In (Pm-3m): setting the pressure by volume per atom

Goal: find the volume per atom at which In (Pm-3m) has a pressure of 2.3 GPa within 0.2 GPa, using r2SCAN calculations in the unnamed code. Runs are possible only at 24.814, 25.942, 26.686, 27.069, 28.14, 29.325 and 30.453 Å³.

At 28.14 Å³, the first run gives 0.0 GPa. The value so far is too low. Since a smaller volume means a higher pressure, the next run moves to 27.069 Å³, which gives 1.7 GPa. By a linear estimate, the target lies at about 26.69 Å³. Running at the nearest setting, 26.686 Å³, yields 2.3 GPa. This falls within the tolerance, so the search for 2.3 GPa ends with three runs.